The question is which of 11 films with (11-20) faces has an electron affinity of 2.63 eV, within 0.06 eV. The electron affinity is calculated for one candidate at a time with HSE06@PBE in GPAW. The crystal structures had been relaxed with PBEsol before these calculations. Earlier calculations give the band gap of each candidate, as listed below.

```json
[
  {"candidate": "SrZnCdAs2(11-20)", "crystal structure": "P3m1", "film": "8.6 Å", "band gap (eV)": 1.2},
  {"candidate": "MgO(11-20)", "crystal structure": "P6_3/mmc", "film": "7.0 Å", "band gap (eV)": 4.6},
  {"candidate": "AlBAsN(11-20)", "crystal structure": "R3m", "film": "8.1 Å", "band gap (eV)": 1.3},
  {"candidate": "MgZnO2(11-20)", "crystal structure": "P3m1", "film": "6.5 Å", "band gap (eV)": 4.0},
  {"candidate": "LiNbO3(11-20)", "crystal structure": "R-3", "film": "5.2 Å", "band gap (eV)": 5.7},
  {"candidate": "Zn2PI(11-20)", "crystal structure": "R3m", "film": "8.1 Å", "band gap (eV)": 2.9},
  {"candidate": "Mg3P2(11-20)", "crystal structure": "P-3m1", "film": "8.3 Å", "band gap (eV)": 1.6},
  {"candidate": "MgZn2HgS4(11-20)", "crystal structure": "P3m1", "film": "5.9 Å", "band gap (eV)": 3.2},
  {"candidate": "SrCdF4(11-20)", "crystal structure": "R-3m", "film": "7.9 Å", "band gap (eV)": 6.1},
  {"candidate": "MgCdSe2(11-20)", "crystal structure": "R-3m", "film": "7.9 Å", "band gap (eV)": 1.4},
  {"candidate": "Ag2IBr(11-20)", "crystal structure": "R3m", "film": "6.7 Å", "band gap (eV)": 3.0}
]
```

Guiding the choice is a trend seen in earlier results for films with (11-20) faces, where a larger band gap mostly goes with a smaller electron affinity.

First in line is Ag2IBr(11-20), whose electron affinity is 3.58 eV. Since the result is above the target, the next candidate has a larger band gap. The choice is LiNbO3(11-20) (5.7 eV), which gives 2.64 eV. Its value matches the target of 2.63 eV within the tolerance, so the search ends here.